We sought the biaxial strain in the (001) plane at which the band gap of Sb2O3 (Pccn) reaches 3.176 eV, within 0.020 eV. The band gap was calculated with HSE06@PBE in GPAW. The crystal structures had been relaxed beforehand with PBEsol. Only 0, +1.5, +3 and +4.5 % are available as settings for the runs.

At 0 %, the result is 2.800 eV.

The first run, at one end of the range of settings, gave a value below the target. All remaining settings lay on one side of it. We therefore ran +3 % next, which gave 3.170 eV.

The search stops here, since the result matches 3.176 eV within the tolerance.